### Which of the crystals that contain titanium has the wanted formation energy

Which of 9 crystals that contain titanium has a formation energy of −0.5470 eV/atom, within 0.0900 eV/atom? To find out, I calculated the formation energy with PBE in VASP 6.6.1 for one candidate after another.

The table below lists the volume per atom of each candidate, taken from earlier calculations.

\begin{tabular}{lr}
\hline
candidate & volume per atom (Å³) \\
\hline
HfTi2NbSi4 (Pmmm) & 15.75 \\
TiTaW (P3m1) & 17.56 \\
Ti2AlBi (Pmma) & 19.15 \\
HfTiV2O8 (Immm) & 10.88 \\
TiSnSe4 (I-4m2) & 28.77 \\
BaTiSnPbO6 (Imm2) & 15.14 \\
Ti2MoN3 (Immm) & 9.77 \\
Ti2PtIrSi4 (Pm) & 14.64 \\
Ti6AlBSb (P-6) & 16.24 \\
\hline
\end{tabular}

I chose candidates using a trend from earlier results for crystals that contain titanium. Within this group, a larger volume per atom is mostly accompanied by a higher formation energy.

I calculated Ti6AlBSb first. The result was −0.4503 eV/atom.

Since the result was too high, the next candidate needed a smaller volume per atom. I chose HfTi2NbSi4, with 15.75 Å³, and got −0.4522 eV/atom.

The result was above the target, so the next run was Ti2PtIrSi4, with its smaller volume per atom of 14.64 Å³. It gave −0.5264 eV/atom.

With this result within the tolerance, the search is over after three runs, and this is the crystal I was after.